Here the target is a volume per atom of 12.97 Å³, within 1.00 Å³. There are 12 crystals with the rock-salt structure to choose from. We work through them one at a time with r2SCAN+D3(BJ) in VASP 6.6.1.

The mean atomic mass of each candidate is known in advance. Here it is.

```
candidate  mean atomic mass (u)
GeC                          42
LaS                          85
CdS                          72
GdAs                        116
CdSe                         96
ZnO                          41
LiCl                         21
KH                           20
CsCl                         84
AlN                          20
CdO                          64
CsBr                        106
```

Among crystals with the rock-salt structure, a higher mean atomic mass mostly goes with a larger volume per atom. We use this to choose the next candidate. CdSe comes first. Its volume per atom is 22.62 Å³. Too high. The next candidate should have a lower mean atomic mass. We take CdS (72 u), which gives 20.03 Å³. The result is above the target. We move to ZnO, with a lower mean atomic mass of 41 u. Its result is 9.68 Å³. A straight line through the last two results puts the target at a mean atomic mass of about 51 u. Of the candidates left, GeC comes nearest, at 42 u, and it gave 10.12 Å³. The value falls short. We choose CdO next, since its mean atomic mass, 64 u, is higher. It gives 13.03 Å³. The search ends here. This crystal is the one.